**Setting the density of states near the Fermi level of AlPd4RuI2 (single layer) through the biaxial strain in its plane**

Calculations with PBE in VASP 6.6.1 are used to find at which biaxial strain in its plane the density of states near the Fermi level of AlPd4RuI2 (single layer) comes to 0.909 states/eV per atom, within 0.004 states/eV per atom. The choice of setting is limited to 0, +1, +2 and +3 %.

We start at 0 %. The result is 0.880 states/eV per atom. The first run used a setting at one end of the range. Its result was too low. Only settings on one side remain, so the next run uses +2 %. It gives 0.944 states/eV per atom. A straight line through the last two runs reaches the target at about +0.9 %. The nearest available setting is +1 %. It gives 0.908 states/eV per atom. This value is within the tolerance of the target. The search took three runs in total.